We look for the biaxial strain in the (001) plane at which MnCoNi2 (Pmmm) has a volume per atom of 11.058 Å³ (to within 0.020 Å³), using SevenNet-0 in SevenNet. Runs can be performed at -2.4, -1.6, -0.8 and 0 %, but not at any intermediate setting.

A first run at 0 % gives 11.116 Å³. So far the value is too high. We know that stretching a crystal usually gives it more volume, so the search continues with -1.6 % and obtains 10.919 Å³. Fitting a straight line to the last two runs gives about -0.47 %. Running at -0.8 %, the nearest setting, yields 11.022 Å³. We close the search with -0.8 % as the best setting, at 11.022 Å³, though it is outside the tolerance. The target of 11.058 Å³ lies between the results for the neighbours -0.8 % and 0 %, and a straight line between them meets it at about -0.49 %.